### SrYIr4C4 (F222): pressure required for a target lattice parameter c

We seek the pressure at which the lattice parameter c of SrYIr4C4 (F222) reaches 9.3330 Å within 0.0100 Å, using calculations with PBEsol in VASP 6.6.1. Calculations are available only at 0, 2, 4, 6 and 8 GPa.

We start at 2 GPa, which gives 9.3785 Å. As pressure usually shortens the lattice parameters and the result so far is too high, the search moves to 4 GPa, giving 9.3300 Å. This is within tolerance of the target, and the search ends. Between the runs, interpolation gives about 3.88 GPa for exactly 9.3330 Å.